The question is which of 11 crystals of space group I-4m2 has a minimum optical phonon frequency of 190.0 cm⁻¹, within 3.0 cm⁻¹. I answer it by calculating the candidates one after another with EAM in LAMMPS.

The table below gives the volume per atom of each candidate, as known from earlier calculations.

```
candidate  volume per atom (Å³)
AlCu2Pt                    13.1
FeCoNi2                    11.1
AlCuAu2                    15.7
CoNiPt2                    12.8
CoNiCuMo                   12.3
CoNi2Cu                    11.2
FeCoPd2                    13.2
CoCuPt2                    12.8
AlCuPt2                    14.0
CoNi2Pd                    12.1
FeCo2Ni                    11.2
```

Earlier results for crystals of space group I-4m2 indicate that the minimum optical phonon frequency tends to be lower when the volume per atom is larger, so I chose candidates with this in mind.

The first candidate is CoNiCuMo, with a minimum optical phonon frequency of 139.4 cm⁻¹. The value is too low. So the next pick is FeCoNi2, whose volume per atom is smaller, at 11.1 Å³. It gives 192.8 cm⁻¹. This crystal meets the target of 190.0 cm⁻¹, and I stopped the search here.